The question addressed here is which of 8 films that contain sulfur reaches an electron affinity of 4.20 eV, allowing a deviation of 0.05 eV. Candidates were calculated singly with PBE+D3 in VASP. The geometries were taken from an earlier relaxation performed with PBEsol. Values of the band gap from earlier calculations are available for all candidates and are shown in the table.

| candidate | crystal structure | film | band gap (eV) |
|---|---|---|---|
| AlInS3(11-20) | R3c | 12.6 Å | 1.1 |
| ZnS(10-10) | wurtzite | 16.4 Å | 2.3 |
| Zn2CdHgS4(010) | Cm | 3.9 Å | 2.4 |
| AlAgS2(11-20) | P3m1 | 15.7 Å | 1.6 |
| Cd2HgSeS2(11-20) | P3m1 | 6.3 Å | 1.4 |
| SnS2(001) | Fd-3m | 10.4 Å | 0.9 |
| CdSO4(100) | Pmn2_1 | 6.5 Å | 3.1 |
| Cd5TeSe2S2(100) | I-4m2 | 8.6 Å | 1.1 |

Among films that contain sulfur, a larger band gap has in earlier results mostly gone together with a smaller electron affinity, and the search makes use of this.

The first candidate is AlAgS2(11-20), whose electron affinity comes out as 4.14 eV. The next candidate is Cd2HgSeS2(11-20), selected for its smaller band gap of 1.4 eV, since the previous value was too low. Its result is 4.23 eV. This is the crystal that was looked for, and the search concludes after two runs.